Using OFR2 in VASP, we calculate the density of states near the Fermi level of 12 crystals that contain niobium one by one until we find a density of states near the Fermi level of 0.160 states/eV per atom within 0.040 states/eV per atom. Below is the mean atomic mass of each candidate, known before the search starts.

| candidate | structure | mean atomic mass (u) |
|---|---|---|
| BaNbO3 | cubic perovskite | 55.65 |
| KSrNb2O6 | P4/mmm | 40.85 |
| Ba2TiNbO6 | Fm-3m | 51.14 |
| ZrNb2WN4 | P3m1 | 64.61 |
| Ti2Nb | Cmcm | 62.88 |
| NbNi3 | I4/mmm | 67.25 |
| Nb7V | I4/mmm | 87.66 |
| Hf2NbN | Cmmm | 115.97 |
| NbC | WC type | 52.46 |
| ZrHfNb2N4 | P3m1 | 63.94 |
| ZrTaNb2N4 | P3m1 | 64.25 |
| ZrNbCN | R3m | 52.54 |

In earlier work on crystals that contain niobium, crystals with a higher mean atomic mass mostly had a higher density of states near the Fermi level. We rely on this trend, within crystals that contain niobium, to pick the next candidate.

Starting with ZrNbCN, we find a density of states near the Fermi level of 0.336 states/eV per atom.

That is too high, so the next candidate has a lower mean atomic mass: KSrNb2O6, with 40.85 u. It gives 0.178 states/eV per atom.

That makes it the crystal we set out to find.